### Finding a desired surface energy among films that contain chromium

We search 13 films that contain chromium for a surface energy of 1.020 J/m². The tolerance is 0.100 J/m². Candidates are calculated one after the other with PBEsol in VASP.

The mean nearest-neighbour distance of the candidates, from earlier calculations, is listed below.

| candidate | crystal structure | film | mean nearest-neighbour distance (Å) |
|---|---|---|---|
| CrFe4(100) | C2/m | 5.7 Å | 2.34 |
| CrGeTe2(001) | Pnnm | 8.1 Å | 2.72 |
| CrCuS2(11-20) | R3m | 3.5 Å | 2.22 |
| CrO2(100) | P4_2/mnm | 11.0 Å | 1.84 |
| TiCrN2(110) | P4/mmm | 8.3 Å | 2.02 |
| CrMoCN(11-20) | P3m1 | 4.2 Å | 1.95 |
| CrSe(11-20) | NiAs type | 5.5 Å | 2.48 |
| Cr3NiSb4(10-10) | P-3m1 | 3.4 Å | 2.50 |
| Cr2AlAs(100) | P2_1 | 4.7 Å | 2.27 |
| BaCr2As2(101) | I4/mmm | 11.5 Å | 2.57 |
| CrFeSi2(001) | P2_1 | 4.5 Å | 2.28 |
| CrAgTe2(11-20) | P-3m1 | 8.3 Å | 2.67 |
| CrCo2Si(110) | Heusler | 5.9 Å | 2.34 |

In earlier results for films that contain chromium, a lower surface energy mostly comes with a larger mean nearest-neighbour distance. Candidates are chosen with this in mind.

For CrMoCN(11-20), the first candidate, the surface energy is 2.919 J/m². This is too high, so a crystal with a larger mean nearest-neighbour distance is next: Cr3NiSb4(10-10), with 2.50 Å. It gives 1.016 J/m². This is the crystal sought. In total, two runs were made.